On the pressure at which ZnSnO2 (P4mm) attains a set band gap

The pressure is to be found at which ZnSnO2 (P4mm) has a band gap of 1.514 eV, within 0.060 eV. Calculations are done with GLLB-SC in GPAW. The geometries used here come from an earlier relaxation with r2SCAN+rVV10. Only the settings 0, 1.5, 3, 4.5 and 6 GPa can be used for runs.

At 0 GPa, the first result is 2.797 eV. The result from the first run, made at one end of the settings, is too high. The search is thus confined to one side, and 3 GPa follows. The value obtained is 2.122 eV. A linear estimate from the last two runs puts the target near 5.7 GPa. The closest setting available is 6 GPa, which gives 1.531 eV. With this, the target of 1.514 eV is matched within the tolerance. The search ends here.